## Finding the right pressure for a chosen maximum zone-centre phonon frequency without LO shift in Ag2PdO2 (Immm)

We look for the pressure that gives Ag2PdO2 (Immm) a maximum zone-centre phonon frequency without LO shift of 479.7 cm⁻¹, within 0.9 cm⁻¹. Each run is a PET-OMat-S calculation in UPET 0.3.1. Runs were possible at a fixed set of settings only. These were 0, 2, 4 and 8 GPa.

A first calculation at 0 GPa gives 461.3 cm⁻¹. The first run sat at one end of the range of settings, and its value was too low. That leaves only settings on one side. The next run uses 4 GPa. It gives 469.7 cm⁻¹. A linear estimate puts the target at roughly 8.8 GPa. We try 8 GPa, the nearest setting, and get 479.1 cm⁻¹. The value is within the tolerance. No further runs are needed.